The aim is to find the biaxial strain in the (001) plane at which the volume per atom of ZrHf3N4 (Cmmm) reaches 11.73 Å³, within 0.02 Å³. Calculations with SevenNet-0 in SevenNet are used. Results can be obtained for -1, 0, +1 and +2 %, but not for intermediate or other settings.

Starting at 0 %, the result is 11.85 Å³. The current value is too high, and stretching a crystal usually gives it more volume. The search therefore moves to −1 %, which yields 11.74 Å³. The result meets the target of 11.73 Å³ within tolerance, so the search stops here, after two runs.